## SrTiO3 (cubic perovskite): finding the pressure that gives the wanted minimum direct gap

Here we look for a pressure that brings the minimum direct gap of SrTiO3 (cubic perovskite) to 3.78 eV. The tolerance is 0.01 eV. The runs use G0W0@PBE in ABINIT. We did not relax the structures with the same method. That step was done with PBEsol. Keep the available settings in mind. They are 0, 5, 10 and 20 GPa, and nothing in between.

The first try is at 0 GPa, and it gives 3.68 eV.

Since the first setting was at the end of the list and gave a value that is too low, the remaining settings all lie on one side. We take 10 GPa. The result is 3.78 eV.

That falls within the tolerance. We are done after two runs.